We search among 13 crystals of three elements for a crystal with an effective hole mass of 0.789 mₑ, within 0.020 mₑ. We calculate the effective hole mass for one candidate at a time with r2SCAN+D3(BJ) in VASP 6.6.1.

Earlier calculations provide the minimum direct gap of each candidate, listed in the following table.

```
candidate,structure,minimum direct gap (eV)
Hg2TeO3,Pma2,2.72
W4SeS7,Cm,1.68
ZnSn3O4,I4mm,2.21
P2Te2Se,R-3m,0.54
In2TeSe,P-3m1,0.63
GaAlN2,Cm,3.60
SrPbH4,P4/nmm,1.01
Ga3InTe4,P3m1,0.85
ZrHf4S10,C2/m,1.31
AlB7As8,Pmm2,0.73
MgSnAs2,I-42d,1.06
Al2TeSe,R3m,1.82
In2TeSe,Cm,0.69
```

In earlier results for crystals of three elements, crystals with a larger minimum direct gap mostly show a larger effective hole mass. The search relies on this trend.

For Al2TeSe, the first candidate, the calculation gives 0.434 mₑ. Since the result is too low, the next candidate has a larger minimum direct gap. Hg2TeO3 (2.72 eV) gives 0.795 mₑ. This crystal fulfils the criterion, which concludes the search.